### A crystal with a prescribed band gap from among crystals of three elements

The question here is which of 13 crystals of three elements has a band gap of 2.373 eV, to within 0.090 eV. I calculated the band gap of the candidates one after another with LDA, using GPAW 26.7.0. For the geometries, I used structures relaxed beforehand with a different method, rev-vdW-DF2. The following table lists the mean atomic mass, already known for every candidate.

```
candidate  structure  mean atomic mass (u)
ZnSnO2          Imma                 54.02
NbSbBr         P-6m2                 98.19
AlBN2           Pmma                 16.45
TiBiO3          P4mm                 60.97
ScMnSe3         C2/m                 67.36
Pt2MoSe6       P-3m1                106.66
MnBiS3          C2/m                 72.02
MgSnF4        Pmn2_1                 36.50
MoTeSe            Pm                100.84
BSbN2           Cmm2                 40.15
TiPtSe4        P-3m1                 93.14
MgSn3O4         P4mm                 55.55
SnPbO2        Cmc2_1                 89.48
```

For crystals of three elements, previous results indicate that the band gap is mostly smaller when the mean atomic mass is higher. This guided my selection.

I started the search with ScMnSe3, whose band gap came out as 0.000 eV.

The result lies below the target, which calls for a lower mean atomic mass. I took AlBN2, at 16.45 u, and its calculation gave 2.329 eV.

This crystal is therefore the one I was looking for.